### Searching crystals that contain zirconium for a wanted band gap

Question: which of these 9 crystals that contain zirconium reaches a band gap of 3.9 eV, within 0.2 eV? We answer it with rSCAN in GPAW, one candidate per run.

Earlier calculations provide one more number per candidate, the formation energy. See the table.

```
candidate,formation energy (eV/atom)
ZrO2 (P4_2/nmc),-3.7609
ZrAl2PbO6 (I-42m),-2.8069
SrZrAl2O6 (I-42m),-3.2997
ZrH2 (fluorite),-0.6600
ZrSeO (half-Heusler),-1.6794
ZrC (rock salt),-1.0746
ZrO2 (fluorite),-3.7253
BaZrAl2O6 (I-42m),-3.1601
Ba4Zr2HfTiO12 (I4mm),-3.5475
```

For crystals that contain zirconium, earlier results show that a higher formation energy mostly goes with a smaller band gap. We use this to pick the next candidate.

First we calculate ZrSeO. Its band gap is 1.2 eV. Too low. We move to a lower formation energy and choose ZrO2 (fluorite), whose formation energy is −3.7253 eV/atom. The result is 3.9 eV. So this crystal is the one we wanted. We stop.